Target: an elastic constant C33 of 507.6 GPa, within 10.0 GPa. The candidates are 9 crystals with the rutile structure. Their elastic constant C33 is calculated one by one with PBE in CP2K 2026.2.

Earlier calculations give the mean nearest-neighbour distance of each candidate. The table lists them.

| candidate | mean nearest-neighbour distance (Å) |
|---|---|
| CaH2 | 2.2181 |
| HfO2 | 2.0863 |
| TeO2 | 2.1980 |
| RuO2 | 1.9620 |
| WO2 | 1.9720 |
| ZnF2 | 2.0679 |
| SiO2 | 1.7745 |
| SnO2 | 2.1079 |
| TiO2 | 1.9584 |

The candidates are crystals with the rutile structure. For such crystals with the rutile structure, earlier results link a larger mean nearest-neighbour distance with a lower elastic constant C33 in most cases. The choice relies on this link.

A first calculation for RuO2 gives 525.4 GPa. That is too high. The next candidate has a larger mean nearest-neighbour distance. It is WO2, with a mean nearest-neighbour distance of 1.9720 Å. It gives 509.1 GPa. The match is found. The search ends here, after two runs.